We want the strain along [11-20] under uniaxial stress at which NiSnAs2 (R3m) has a volume per atom of 22.31 Å³, to within 0.01 Å³. The runs use PET-OMAD-S in UPET. The available settings are -2, -1, 0, +1 and +2 %. There are no runs at any other setting.

The first calculation, at 0 %, yields 22.35 Å³. Current value: too high. The physics says that stretching a crystal usually gives it more volume, so the next setting is -1 %, and it yields 22.31 Å³. Inside the tolerance. The search finishes after two runs.